A series of PBEsol calculations with Quantum ESPRESSO was used to identify the biaxial strain in the (001) plane at which the mean nearest-neighbour distance of TiSnPb2O6 (Pmm2) comes to 2.040 Å, within 0.001 Å. Calculations are available only at the following settings: -2.4, -1.2, 0, +1.2 and +2.4 %.

An initial calculation at 0 % yields 2.047 Å. It is known that stretching a crystal usually moves its atoms apart. As the value so far was too high, the search moved to −1.2 %, where the result was 2.040 Å. The result is within the tolerance, so no further runs were required.